The aim here is to find the share of Si replaced by Ge at which SiO2 (P6_322) has a volume per atom of 16.588 Å³ to within 0.090 Å³. We address this with PBE in VASP 6.6.1. Runs are available at 0, 25, 50, 75 and 100 % and at no other settings.

The first run, at 50 %, gives 17.028 Å³.

Since the result is too high and one run alone does not show the direction, a second run followed at 100 %. It yields 18.151 Å³.

Following a straight line through the two most recent runs, we expect the target around 30 %. At 25 %, the nearest available setting, we obtain 16.650 Å³.

This meets the target of 16.588 Å³ within the tolerance, which concludes the search.